At what share of Si replaced by In does the lattice parameter c of ZrHfTi2Si4 (Pm) reach 6.765 Å, within 0.005 Å? Calculations with SevenNet-0 in SevenNet 0.13.0 were used to find out. Calculations are available only at the following settings: 0, 6.25, 12.5 and 25 %.

At 0 %, the starting point, the result is 6.737 Å. The first run sat at one end of the available settings and its value came out too low. That leaves only the settings on one side, so the next run uses 12.5 %, which gives 6.780 Å. From the last two runs, a linear estimate places the target at about 8.1 %. At 6.25 %, the closest available setting, the result is 6.767 Å. That meets the target within the tolerance, which ends the search after three runs.